**Determination of the pressure that yields a prescribed mean nearest-neighbour distance in BeO (wurtzite)**

A sequence of runs with PET-OMat-S in UPET is carried out to identify the pressure at which the mean nearest-neighbour distance of BeO (wurtzite) equals 1.6599 Å within 0.0020 Å. The settings considered here are restricted to 0, 5, 10 and 20 GPa.

Starting at 10 GPa, the calculation gives 1.6348 Å. It is known that pressure usually brings the atoms closer together. With the current value too low, the calculation was therefore repeated at 0 GPa, which yielded 1.6596 Å. The target is thus reached within the tolerance, and the search was completed after two runs.